Goal: find the pressure that gives AlGa2P2N (Imm2) a band gap of 0.52 eV, to within 0.01 eV. Method: PBE in VASP 6.6.1. The setting is limited to a fixed set. It can take 0, 5, 10 and 20 GPa, and nothing in between.

Starting at 0 GPa gives 0.38 eV. As the first run was made at an end of the range and fell short, there is just one direction left to explore. Trying 10 GPa gives 0.52 eV. That is close enough to 0.52 eV. We stop here.